PBEsol calculations in VASP locate the biaxial strain in the (0001) plane that gives IrSn (NiAs type) an in-plane stress of -3.2 GPa, within 0.4 GPa. The available runs cover -1.6, -0.8, +0.8 and +1.6 % and no settings in between.

The first run, at +0.8 %, gives 1.9 GPa. The current result is too high, and more stretching needs more tensile stress. The search therefore tries -1.6 % next and obtains -4.2 GPa. The target lies between the results at -1.6 % and +0.8 %, so the next run uses -0.8 %, between them. It gives -2.1 GPa. No setting meets the tolerance. The target of -3.2 GPa lies between the results for the neighbouring settings -1.6 % and -0.8 %, but neither result comes close enough. The nearer one is -1.6 %, with -4.2 GPa, and a straight line between the two results reaches the target at about -1.22 %.